### Data for GaCu2BS4 (I-4): mean nearest-neighbour distance against thickness of a film with (100) faces

Calculations with PET-MAD-S 1.6 in UPET 0.3.1 were used to determine the thickness of a film with (100) faces at which the mean nearest-neighbour distance of GaCu2BS4 (I-4) reaches 2.0402 Å, within 0.0020 Å. No settings other than 5.1, 7.6, 10.2 and 12.7 Å were considered in the calculations.

A first run is made at 10.2 Å. It gives 2.0322 Å.

This is too low, and the direction cannot be told from one run, so a second run is made at 12.7 Å, giving 2.0406 Å. This value lies within the tolerance, so the search was concluded after two runs.